# A search over biaxial strain in the (0001) plane for a chosen maximum zone-centre phonon frequency without LO shift of MgZn2O3 (P3m1)

For MgZn2O3 (P3m1), the question was at which biaxial strain in the (0001) plane its maximum zone-centre phonon frequency without LO shift would equal 571.5 cm⁻¹, to within 0.2 cm⁻¹. Runs with CHGNet 0.3.0 in the chgnet package were made to answer it. Runs were possible at -3, -2, -1 and 0 % and at no intermediate or further settings.

The first run, at 0 %, gave 551.4 cm⁻¹. Since the first run was at the limit of the range and gave too low a value, every remaining candidate lay on one side of it. The following run used −1 % and returned 571.5 cm⁻¹. This met the target within the tolerance, which concluded the search.